Which of 10 crystals that contain nickel has a minimum optical phonon frequency of 155 cm⁻¹, within 4 cm⁻¹? To answer this, the candidates are calculated one at a time with MACE-MPA-0 in MACE. For each candidate, the bulk modulus is already known from earlier calculations. The following table gives these values.

```json
[
  {"candidate": "MnFe2Ni", "structure": "P4/mmm", "bulk modulus (GPa)": 157.64},
  {"candidate": "MnFe2Ni2Pt3", "structure": "Pmmm", "bulk modulus (GPa)": 183.76},
  {"candidate": "AlFeNiRu", "structure": "F-43m", "bulk modulus (GPa)": 196.67},
  {"candidate": "Ni3Ag2Sn2", "structure": "Cm", "bulk modulus (GPa)": 82.87},
  {"candidate": "Co2NiCu", "structure": "P-6m2", "bulk modulus (GPa)": 187.65},
  {"candidate": "Ni2AgSn", "structure": "Pmm2", "bulk modulus (GPa)": 118.23},
  {"candidate": "FeNi2B3", "structure": "C2/m", "bulk modulus (GPa)": 231.85},
  {"candidate": "Co3NiCu2", "structure": "Cm", "bulk modulus (GPa)": 178.76},
  {"candidate": "NiCuAg4Sb2", "structure": "Pmm2", "bulk modulus (GPa)": 84.74},
  {"candidate": "NiPtRuSi6", "structure": "Imm2", "bulk modulus (GPa)": 153.97}
]
```

The choice is guided by earlier results. For crystals that contain nickel, those with a higher bulk modulus mostly show a higher minimum optical phonon frequency.

The search starts with AlFeNiRu. It gives 186 cm⁻¹.

Since this is too high, MnFe2Ni is chosen next. Its bulk modulus, 157.64 GPa, is lower. It gives 59 cm⁻¹.

On a straight line through the last two points, the target lies at a bulk modulus of about 187.14 GPa. Co2NiCu, with 187.65 GPa, is nearest among those left. Its result is 86 cm⁻¹.

The search ended without a match. From the results so far and the search rule, the wanted crystal should have a bulk modulus between 187.65 GPa and 196.67 GPa. None of the untried candidates lies in that range. The closest result was that of AlFeNiRu, with 186 cm⁻¹.